Which of 8 crystals of space group C2/m has a minimum direct gap of 3.7 eV, within 0.1 eV? To find out, the minimum direct gap was calculated for one candidate after another with PBEsol+D3(BJ) in SIESTA. Prior to the calculations reported here, each structure was relaxed with PBEsol. For each candidate, the known mean atomic mass is shown in the table below.

<table>
<tr><th>candidate</th><th>mean atomic mass (u)</th></tr>
<tr><td>K4AlCuF8</td><td>28</td></tr>
<tr><td>Si3SnO8</td><td>28</td></tr>
<tr><td>Mg3ZnO4</td><td>25</td></tr>
<tr><td>Ga2O3</td><td>37</td></tr>
<tr><td>In2Ag3BiO6</td><td>72</td></tr>
<tr><td>Al2O3</td><td>20</td></tr>
<tr><td>AlGaO3</td><td>29</td></tr>
<tr><td>NaAgO2</td><td>41</td></tr>
</table>

For crystals of space group C2/m, earlier results suggest that a higher mean atomic mass usually goes with a smaller minimum direct gap. This trend helped to decide which candidate to try next.

The first candidate is Si3SnO8, and its minimum direct gap comes out as 3.1 eV. The result falls short of the target, so Al2O3 was chosen for its lower mean atomic mass (20 u). It gives 4.7 eV. The last two results give a linear estimate of about 25 u for the mean atomic mass. Among those left, Mg3ZnO4 comes nearest at 25 u, and its result is 3.7 eV. The result is within the tolerance of the target, which means this is the crystal being looked for. The search took three runs.